Among 13 crystals that contain aluminium, one with a minimum direct gap of 1.14 eV ± 0.10 eV is sought. Each candidate is calculated in turn, using mBJ in VASP. Geometry relaxation was done separately, with PBE. The mean atomic mass of each candidate is already known:

```
candidate   structure  mean atomic mass (u)
AlBi3O6            R3                 74.99
YAl2In2N5          Cm                 44.25
AlIn3P4          Amm2                 61.92
Al6GaBP8        P-42m                 30.64
AlInAs2           R3m                 72.91
Sc2Al2InN5       C2/m                 32.87
Al5GaN6          P31m                 24.06
Al2O3            C2/m                 20.39
Al3GaAs3P         R3m                 50.80
TiAl2PbO6       I-42m                 40.50
Sc2Al2GaN5       C2/m                 28.36
CsAlH4         Cmc2_1                 27.32
ScAlIn2N4       I-42m                 44.70
```

Earlier results for crystals that contain aluminium show that those with a higher mean atomic mass mostly have a smaller minimum direct gap. This guides the choice of candidates.

Starting with Al6GaBP8, the calculation gives 2.20 eV. Above target. YAl2In2N5, whose mean atomic mass is higher at 44.25 u, gives 2.28 eV. Against the rule of thumb, YAl2In2N5 lies further from the target. So mean atomic mass does not decide alone. The search goes on. A candidate with a higher mean atomic mass should bring the value down. The next one is Al3GaAs3P, whose mean atomic mass is 50.80 u, and it gives 2.06 eV. Too high. Next is AlIn3P4, with the higher mean atomic mass of 61.92 u, giving 1.82 eV. Above target. AlInAs2, whose mean atomic mass is higher at 72.91 u, gives 1.19 eV. This crystal satisfies the search for 1.14 eV. Total: five runs.